Finding the biaxial strain in the (001) plane that gives Sr2TiMnO6 (P4/mmm) the wanted volume per atom

At which biaxial strain in the (001) plane does the volume per atom of Sr2TiMnO6 (P4/mmm) reach 11.66 Å³, within 0.03 Å³? We answer this with PBEsol calculations in GPAW. We pick the answer from -1.6, -0.8, 0, +0.8 and +1.6 %, because those are the only settings we can run.

At 0 %, the first calculation yields 11.39 Å³. The current value is too low. Physics tells us that stretching a crystal usually gives it more volume. On that basis we pick +0.8 % next and get 11.52 Å³. A straight line through the last two points meets the target at roughly +1.66 %. At +1.6 %, the nearest setting, we get 11.65 Å³. The result falls within the tolerance, and we stop after three runs.

For reference, the next table shows each run from this page in the order in which it was made.

| strain (%) | volume per atom (Å³) |
|---|---|
| 0 | 11.39 |
| 0.8 | 11.52 |
| 1.6 | 11.65 |